Adjusting strain along [11-20] under uniaxial stress to reach a target mean nearest-neighbour distance for Ti2InN (P6_3/mmc)

This section describes a search for the strain along [11-20] under uniaxial stress at which the calculated mean nearest-neighbour distance of Ti2InN (P6_3/mmc) equals 2.314 Å within 0.001 Å. All runs used r2SCAN as implemented in VASP. Runs are available at -2.25, -1.5, -0.75 and 0 % and at no other settings.

The initial setting of 0 % results in 2.318 Å.

The current value is too high. As stretching a crystal usually moves its atoms apart, the appropriate next setting is -1.5 %, and this yields 2.311 Å.

From the last two runs, a linear estimate puts the target at approximately -0.86 %. At -0.75 %, the closest available setting, the value is 2.314 Å.

As this falls within the tolerance, the search stops, having taken three runs in total.